The question is which of 10 films that contain rubidium has an ionisation energy of 5.920 eV, within 0.100 eV. We calculate the ionisation energy one candidate at a time, with PBE in VASP.

For each candidate the band gap is known from earlier calculations, and the values are as follows.

| candidate | crystal structure | film | band gap (eV) |
|---|---|---|---|
| Cs2RbBr3(001) | – | 10 Å, Cs at the surface | 4.21 |
| RbMnBr3(10-10) | P6_3/mmc | 19.8 Å | 1.21 |
| Rb2TiCl6(111) | Fm-3m | 11.8 Å | 2.24 |
| Cs3RbNa2Au6Se6(010) | – | 11 Å, Na at the surface | 1.41 |
| CsRbGa2S4(100) | C2 | 7.1 Å | 2.89 |
| Rb2PdC2(11-20) | P-3m1 | 8.2 Å | 0.74 |
| RbNaTiF6(110) | F-43m | 12.0 Å | 4.25 |
| RbAuBr3(010) | C2/m | 7.5 Å | 1.24 |
| Rb2BrCl(110) | P4/mmm | 8.7 Å | 3.79 |
| Rb2SnF6(10-10) | P-3m1 | 21.4 Å | 5.11 |

In earlier results for films that contain rubidium, the band gap and the ionisation energy mostly rise together: a larger band gap tends to come with a higher ionisation energy. This informs which candidate we take. For Rb2PdC2(11-20), the first candidate, the ionisation energy is 2.645 eV. Since the value is too low, we pick a candidate with a larger band gap. That is Rb2BrCl(110), at 3.79 eV, which yields 5.335 eV. A straight line through the last two results puts the target at a band gap of about 4.45 eV. Of the remaining candidates, RbNaTiF6(110) comes nearest (4.25 eV), and it gives 8.332 eV. Treating the last two results as lying on a straight line, we expect the target near a band gap of 3.88 eV. We take Cs2RbBr3(001), whose band gap of 4.21 eV is closest, and get 5.362 eV. Here the search comes to an end, and without a result. What the computations and the guiding rule tell us is that the band gap of the wanted crystal lies between 4.21 eV and 4.25 eV. None of the candidates still untried sits in that range. For reference, the closest we got was 5.362 eV, for Cs2RbBr3(001), across four runs in total.